I want the strain along [100] under uniaxial stress that brings the volume per atom of Cs3BrCl2 (Immm) to 42.4 Å³, within 0.1 Å³, and I find it through PBEsol calculations in VASP. In this workflow I am limited to the settings -3.6, -2.4, -1.2 and 0 %.

I start at 0 %, which gives 42.9 Å³.

The value so far is too high. Since stretching a crystal usually gives it more volume, I moved to −1.2 %, which gave 42.8 Å³.

Moving the same way again, I run at −2.4 %, since the last step did not go far enough. The result is 42.6 Å³.

From the last two runs, a linear estimate gives roughly −3.6 %. I use −3.6 %, as close as the settings allow, and get 42.4 Å³.

The value is within the tolerance, which completes the search in four runs.